Dependence of the refractive index at 589 nm of Al4C3 (R-3m) on the share of Al replaced by Ga and choice of a working point

For Al4C3 (R-3m), the share of Al replaced by Ga is to be found at which the refractive index at 589 nm comes to 3.11 ± 0.07. Each setting is calculated with r2SCAN in VASP. We can perform runs at 0, 25, 62.5, 87.5 and 100 %, but at no other settings.

Run 1 is made at 0 %. It gives 2.85.

At the outer end of the range, the first run fell short of the target. This leaves one direction open, and the protocol continues with 62.5 %. The value obtained there is 3.30.

From the last two results a linear estimate of 36 % follows. The nearest available setting to this is 25 %, which gives 2.97.

The target of 3.11 lies between the results for 25 % and 62.5 %, which are neighbouring settings, but neither result is within the tolerance. The closest is 25 %, with 2.97. A straight line between the two results reaches the target at about 41 %.